# Selecting from crystals of four elements by band gap

The question is which of 9 crystals of four elements has a band gap of 2.562 eV, within 0.100 eV. The band gap is calculated for one candidate at a time with LDA in VASP. All calculations start from structures previously relaxed with r2SCAN. The following table gives the mean atomic mass of each candidate, which is already known.

| candidate | structure | mean atomic mass (u) |
|---|---|---|
| Mg2Zn2CdS5 | Imm2 | 45 |
| GeBi2Te2S2 | I-4m2 | 116 |
| Si3Ge3Pb2C2 | R3m | 74 |
| NbVBi2O8 | I-4m2 | 57 |
| AlGa3InP5 | R3m | 51 |
| MnFeNi3Pd3 | Pmmm | 76 |
| Sc2TiSnO7 | Cm | 33 |
| Zn4SiSnO8 | F-43m | 38 |
| MgZn2Cd3O6 | P31m | 49 |

In earlier results for crystals of four elements, the band gap is mostly smaller where the mean atomic mass is higher. This is used to choose the next candidate. For Sc2TiSnO7, the first candidate, the band gap comes out as 4.061 eV. The value lies above the target, so the search turns to a higher mean atomic mass and takes NbVBi2O8, at 57 u. This gives 2.594 eV. That value lies close enough to 2.562 eV, and this crystal ends the search after two runs.